We search 11 crystals that contain tantalum for one whose formation energy equals -1.968 eV/atom within 0.070 eV/atom. Each candidate in turn gets a calculation with SevenNet-0 in SevenNet 0.13.0. The table below lists the mean nearest-neighbour distance of every candidate, taken from earlier calculations.

| candidate | mean nearest-neighbour distance (Å) |
|---|---|
| TaMoCN (R3m) | 2.17 |
| TaSn2SbO6 (I4/m) | 2.15 |
| TaNO (P2_1/c) | 2.03 |
| TaWSi4 (Cmmm) | 2.66 |
| TaSnPb2O6 (P4/mmm) | 2.20 |
| TaWMo (I4mm) | 2.75 |
| BaTaSbO6 (P312) | 2.10 |
| TiTaCo6 (P4/mmm) | 2.54 |
| TiTa2N3 (Amm2) | 2.21 |
| TaN (WC type) | 2.24 |
| TaNb3Se8 (P2/m) | 2.58 |

Earlier results for crystals that contain tantalum show that those with a larger mean nearest-neighbour distance mostly have a higher formation energy, and this guides the choice of the next candidate. For TaSnPb2O6, the first candidate, the calculated formation energy is -1.765 eV/atom. Too high, so we pick a crystal with a smaller mean nearest-neighbour distance, namely TaSn2SbO6 at 2.15 Å. It yields -1.630 eV/atom. With TaSn2SbO6, the result departs from the target despite the rule of thumb, so the mean nearest-neighbour distance alone does not settle it. A smaller mean nearest-neighbour distance should bring the value down, so we try TaNO (2.03 Å) and find -1.969 eV/atom. That matches the target of -1.968 eV/atom, and the search stops after three runs.